**The effective electron mass across crystals of space group I4/mmm and the search for a desired value**

To identify, among 12 crystals of space group I4/mmm, a crystal with an effective electron mass of 0.29 mₑ to within 0.01 mₑ, r2SCAN calculations in VASP 6.6.1 are carried out for one candidate after another. The table below lists the minimum direct gap of each candidate, taken from calculations carried out previously.

| candidate | minimum direct gap (eV) |
|---|---|
| BaCu2S2 | 0.75 |
| K4Br2O | 1.39 |
| ZnIn2F4 | 2.94 |
| Ca2SnO4 | 4.10 |
| Ca2SiO4 | 5.69 |
| KCu2BN2 | 0.97 |
| Cd4CCl4 | 1.35 |
| SiO2 | 6.07 |
| Sc2GaN3 | 0.91 |
| KCuO | 1.72 |
| Ca2GeO4 | 4.44 |
| Y2GaN3 | 1.25 |

Earlier results for crystals of space group I4/mmm show that those with a larger minimum direct gap mostly have a larger effective electron mass, and this guides the choice of candidate.

The calculation for KCuO, the first candidate, yields 0.58 mₑ.

As the result exceeds the target, the next candidate should have a smaller minimum direct gap. BaCu2S2, with 0.75 eV, yields 0.29 mₑ.

This is the crystal that was sought, and the search ends after two runs.